### Picking a crystal from crystals of two elements by its maximum zone-centre phonon frequency without LO shift

Among 13 crystals of two elements, I wanted one with a maximum zone-centre phonon frequency without LO shift of 393.5 cm⁻¹, to within 30.0 cm⁻¹. The maximum zone-centre phonon frequency without LO shift was calculated with LDA in GPAW 26.7.0 for one candidate at a time.

Earlier calculations already give the volume per atom for all candidates. Here they are:

```
candidate	volume per atom (Å³)
AlP (NiAs type)	15.622
SnAs (rock salt)	22.700
In2Au (antifluorite)	22.377
BaAl4 (I4/mmm)	22.407
NaCu2 (cubic Laves)	14.348
LuMg (CsCl type)	23.630
RuP4 (P2_1/c)	14.977
SrSi2 (P4_332)	22.243
YGa2 (P6/mmm)	19.645
BP (P6_3/mmc)	15.398
Mg2Pb (antifluorite)	25.463
VH2 (fluorite)	5.898
SiSe2 (I-42d)	24.334
```

In earlier results for crystals of two elements, the maximum zone-centre phonon frequency without LO shift is mostly lower when the volume per atom is larger. This trend guides the choice.

First candidate: SrSi2, with 429.2 cm⁻¹. Above the target, so I went to a larger volume per atom. SnAs (22.700 Å³) gives 97.4 cm⁻¹. Below the target, so I went to a smaller volume per atom. In2Au (22.377 Å³) gives 129.1 cm⁻¹. After three runs, the search ends without a match. Going by the results so far and the rule I used to pick candidates, the crystal I am after should have a volume per atom between 22.243 Å³ and 22.377 Å³, but none of the untried candidates falls in that range. The closest I got was SrSi2, at 429.2 cm⁻¹.